**Selection from crystals of space group Pmmm by maximum zone-centre phonon frequency without LO shift**

Which of 9 crystals of space group Pmmm has a maximum zone-centre phonon frequency without LO shift of 962.6 cm⁻¹, within 10.0 cm⁻¹? The maximum zone-centre phonon frequency without LO shift is calculated for one candidate at a time with PET-MAD-S 1.6 in UPET.

Previously calculated mean nearest-neighbour distance for each candidate:

```
candidate	mean nearest-neighbour distance (Å)
ZrTaSi2	2.65
CaZn2BiP	2.63
HfNbSiGe	2.66
TiVGe2	2.59
Li2In3Sn2Pb	3.17
Ta5VC6	2.19
ZrTiV2Si4	2.56
W3MoO12	1.89
TiTaSi2	2.58
```

The choice follows a trend seen in earlier results for crystals of space group Pmmm: where the mean nearest-neighbour distance is larger, the maximum zone-centre phonon frequency without LO shift is mostly lower. For ZrTiV2Si4, the first candidate, the maximum zone-centre phonon frequency without LO shift comes out as 372.4 cm⁻¹. This is too low, so the next candidate has a smaller mean nearest-neighbour distance: W3MoO12, with 1.89 Å. It gives 966.0 cm⁻¹. It matches the target of 962.6 cm⁻¹. Search complete after two runs.